Finding the pressure that gives TaNbW2 (F-43m) a wanted Fermi velocity

We want to find the pressure at which TaNbW2 (F-43m) attains a Fermi velocity of 7.40 ×10⁵ m/s, to within 0.03 ×10⁵ m/s. This is done with a series of calculations using r2SCAN in VASP. The calculations, however, can only be carried out at 0, 3, 6 and 12 GPa, and at no other settings.

Starting at 0 GPa, we obtain 6.85 ×10⁵ m/s.

An extreme setting was used for the first run, and the value it produced is too low. This leaves settings on one side only, and the natural next step is 6 GPa. That run gives 7.12 ×10⁵ m/s.

From the last two points, a straight line hits the target at about 12.2 GPa. Running at 12 GPa, as close as the settings allow, yields 7.39 ×10⁵ m/s.

The result is close enough to the target value of 7.40 ×10⁵ m/s to fall within the tolerance, and the search is complete after three runs.